To identify which of 10 crystals of space group R32 reaches a density of 7.18 g/cm³ within 0.40 g/cm³, the density is calculated candidate by candidate with PBEsol as implemented in VASP. For all candidates the mean atomic mass is available beforehand, as given below.

```
candidate   mean atomic mass (u)
BaZrAl2O6                  37.85
PtRh5B6                    64.54
Al2GaInO6                  33.45
GaAu5                     175.76
BaLaFe2O6                  48.39
KBe2BCl2O3                 20.76
Al5W                       53.12
Al2SnPbO6                  47.59
Hf3CN                     112.30
Sc2PbB2O7                  35.89
```

Earlier results for crystals of space group R32 show that those with a higher mean atomic mass mostly have a higher density. This trend was used to guide the choice of candidates.

Calculation of PtRh5B6 as the first candidate yields 10.61 g/cm³.

The result lies above the target. Accordingly, Al2GaInO6, whose mean atomic mass of 33.45 u is lower, is calculated next and gives 5.61 g/cm³.

Linear estimation based on the previous two results points to a mean atomic mass of about 43.21 u. Accordingly, Al2SnPbO6, with 47.59 u, is calculated next, giving 7.43 g/cm³.

The target of 7.18 g/cm³ is reached within the tolerance, and the search was completed after three runs with this crystal.